# Matching a wanted band gap within crystals that contain germanium

The question is which of 16 crystals that contain germanium has a band gap of 3.41 eV. A tolerance of 0.10 eV is allowed. Each candidate is calculated one at a time with PW91 in SIESTA. Before these calculations, the structures had been relaxed with PBE.

Below, each candidate appears with its known mean atomic mass.

```
candidate     structure  mean atomic mass (u)
Co3NiSi3Ge           R3                  49.0
Si3Ge                Pm                  39.2
V5Ge3            I4/mcm                  59.1
Si3GeO8            Immm                  23.7
In2Cd3GeO8           Cm                  54.8
Ge3SnC4            R-3m                  48.1
Ge3Sn             P-3m1                  84.1
Ge2N2O           Cmc2_1                  37.9
TaSi3Ge2C2           Pm                  54.3
Zn4SiGeSn2N8         P1                  44.5
SrGeS3              R32                  51.3
Si4GeSn            Imm2                  50.6
Hf2SiGeO8           I-4                  48.8
MnNiGeSn          F-43m                  76.2
Sc2Ge2Te4S           Cm                  86.4
Co2SiGe            P2_1                  54.6
```

We limit the rule to crystals that contain germanium. For these, earlier results show that a higher mean atomic mass mostly means a smaller band gap. The next candidate is chosen accordingly.

Zn4SiGeSn2N8 is calculated first. Its band gap is 1.30 eV. The result lies below the target. So we move to a lower mean atomic mass. Si3GeO8, with 23.7 u, gives 3.39 eV. That is the crystal we wanted. The search took two runs.